Which of 10 elemental crystals has a minimum optical phonon frequency of 55.06 cm⁻¹, within 5.00 cm⁻¹? The minimum optical phonon frequency was calculated for one candidate at a time with Tersoff in LAMMPS 22 Jul 2025. The table below gives, for each candidate, the mean nearest-neighbour distance obtained in earlier calculations.

| candidate | mean nearest-neighbour distance (Å) |
|---|---|
| Ge (I4/mmm) | 2.4370 |
| Ge (P4_32_12) | 2.4992 |
| Si (Ia-3) | 2.3196 |
| Ge (R-3) | 2.4614 |
| Si (I4/mmm) | 2.3346 |
| Ge (Cmcm) | 2.4606 |
| Ge (C2/m) | 2.4474 |
| Si (Cmcm) | 2.3521 |
| Ge (Ia-3) | 2.3969 |
| Si (R-3) | 2.3698 |

Within elemental crystals, the mean nearest-neighbour distance and the minimum optical phonon frequency have mostly moved in opposite directions in earlier results, those with a larger mean nearest-neighbour distance having a lower minimum optical phonon frequency. The next candidate is chosen accordingly.

Starting with Si (I4/mmm), the result is 227.70 cm⁻¹. The next candidate is Ge (P4_32_12), selected for its larger mean nearest-neighbour distance of 2.4992 Å, since the previous value was too high. Its result is 53.02 cm⁻¹. Since the value is within the tolerance, this crystal is identified as the one sought, and no further candidates need to be examined.